Calculations with PBE0@PBE in GPAW 26.7.0 are used to identify which of 11 films with (110) faces reaches an ionisation energy of 7.224 eV, within 0.200 eV, by taking the candidates one at a time. The structures used here were not relaxed with the same method but had been relaxed beforehand with PBEsol.

Before the search begins, it helps to recall the band gap of each candidate, which earlier calculations have already provided. These values are given in the following table.

```json
[
  {"candidate": "Pb3Te2Se(110)", "crystal structure": "I4/mmm", "film": "9.5 Å", "band gap (eV)": 1.7},
  {"candidate": "C(110)", "crystal structure": "diamond", "film": "7.5 Å, H-capped", "band gap (eV)": 3.6},
  {"candidate": "Cd2As2O7(110)", "crystal structure": "–", "film": "11 Å, O at the surface", "band gap (eV)": 4.5},
  {"candidate": "In2SbP(110)", "crystal structure": "–", "film": "8 Å, Sb at the surface", "band gap (eV)": 1.7},
  {"candidate": "ZnS(110)", "crystal structure": "zinc blende", "film": "3.8 Å", "band gap (eV)": 4.8},
  {"candidate": "Ga5As2P3(110)", "crystal structure": "–", "film": "10 Å, As at the surface", "band gap (eV)": 2.1},
  {"candidate": "SnSiO4(110)", "crystal structure": "C222_1", "film": "10.2 Å", "band gap (eV)": 5.0},
  {"candidate": "BAs(110)", "crystal structure": "zinc blende", "film": "6.8 Å", "band gap (eV)": 1.8},
  {"candidate": "Pb2SeS(110)", "crystal structure": "P4/mmm", "film": "6.0 Å", "band gap (eV)": 2.6},
  {"candidate": "NaC(110)", "crystal structure": "I4_1/acd", "film": "4.7 Å", "band gap (eV)": 5.5},
  {"candidate": "MgCdTe2(110)", "crystal structure": "I-42d", "film": "9.1 Å", "band gap (eV)": 3.4}
]
```

Since earlier results for films with (110) faces show that a larger band gap mostly goes with a higher ionisation energy, the band gap of each candidate serves as a guide in choosing which one to try. Taking SnSiO4(110) first, we obtain 10.116 eV. Because the last value is too high, the next candidate should have a smaller band gap. Pb2SeS(110), at 2.6 eV, is chosen and yields 5.069 eV. The linear estimate based on the two most recent results is a band gap of about 3.6 eV. C(110) comes closest among the remaining crystals, at 3.6 eV, and gives 4.106 eV. With C(110), the value moved away from the target rather than toward it. This shows that the band gap is not the only factor, and the search goes on. Since the value lies below the target, we turn to a crystal with a larger band gap, namely ZnS(110) with 4.8 eV, and obtain 7.310 eV. With that, the search is over, since this crystal matches the target within the tolerance after four runs.